This section determines the thickness of a film with (0001) faces at which Al2O3 (R-3c) attains an electron affinity of 1.693 eV, with a tolerance of 0.010 eV. All runs use PBEsol in VASP. The settings open to calculation are 6.5, 8.7, 10.8 and 13 Å.

At 6.5 Å, the calculation yields 1.948 eV. With the first run at the edge of the range and its value too high, one side of the range is closed. The next run is at 10.8 Å. Its value is 1.722 eV. The target is still ahead. The next setting, 13 Å, gives 1.687 eV. With this result the target is met within the tolerance. In total the search took three runs.

The complete sequence of runs is given in the table that follows. Each row corresponds to one run, in chronological order.

```json
[
  {"thickness (Å)": 6.5, "electron affinity (eV)": 1.948},
  {"thickness (Å)": 10.8, "electron affinity (eV)": 1.722},
  {"thickness (Å)": 13, "electron affinity (eV)": 1.687}
]
```